Finding the biaxial strain in the (100) plane that gives Zr3S4 (Cmmm) a chosen density

This example asks at which biaxial strain in the (100) plane the density of Zr3S4 (Cmmm) equals 4.69 g/cm³, to within 0.02 g/cm³. We answer it by calculations in VASP with PBE. Calculations are available only at the following settings: -3, -1.5, 0, +1.5 and +3 %.

We start at 0 % and obtain 4.84 g/cm³. The value so far is too high. Since stretching a crystal usually lowers its density, the next setting should lie on the side this indicates, so we try +1.5 %. It gives 4.77 g/cm³.

Taking the last two runs and joining them with a straight line, we expect the target at roughly +3.2 %. The closest available setting, +3 %, gives 4.69 g/cm³. The result lies within the tolerance, so no further runs are needed.